Picking from crystals of space group Cmmm that contain silicon by density

Here the task is to find, among 13 crystals of space group Cmmm that contain silicon, a crystal whose density is 8.07 g/cm³, with a tolerance of 0.20 g/cm³. Each candidate is calculated separately with PET-OMAD-S, running UPET 0.3.1.

The following table gives the mean atomic mass of the candidates, which is known beforehand.

\begin{tabular}{lr}
\hline
candidate & mean atomic mass (u) \\
\hline
SrLaCu4Si4 & 59 \\
LaYPt4Si4 & 112 \\
SrCaCu4Si4 & 49 \\
LaYRu4Si4 & 74 \\
RuSiO4 & 32 \\
W2Si3Ge & 87 \\
HfTiSi2 & 71 \\
WMoSi4 & 65 \\
Pt4SiGe & 147 \\
Ti4Si3Ge & 44 \\
TaWSi4 & 80 \\
WMoSi2Ge2 & 80 \\
NbSi & 60 \\
\hline
\end{tabular}

Among crystals of space group Cmmm that contain silicon, a higher mean atomic mass has mostly gone with a higher density in earlier results, so I let that steer the search. To begin, I calculate TaWSi4 and obtain a density of 9.52 g/cm³. That is too high, so I turn to a crystal with a lower mean atomic mass: WMoSi4, at 65 u. It gives 8.15 g/cm³. That meets the target 8.07 g/cm³ within the tolerance, so the search ends with this crystal.